### Finding the strain along [0001] under uniaxial stress that gives NaY2FeO6 (R-3) the wanted mean nearest-neighbour distance

Using r2SCAN in VASP, I search for the strain along [0001] under uniaxial stress at which the mean nearest-neighbour distance of NaY2FeO6 (R-3) equals 1.964 Å, within 0.001 Å. I can only run the calculation at the following settings: -1.5, 0, +1.5 and +3 %.

I begin at +3 %, which gives 1.968 Å. My result is too high at this point. Since stretching a crystal usually moves its atoms apart, the next setting should be 0 %. It gives 1.962 Å. Fitting a straight line through the two latest runs, I estimate +1.0 %. At +1.5 %, the closest setting available, the value is 1.965 Å. This result lies within the tolerance of the target value, so no further run is needed.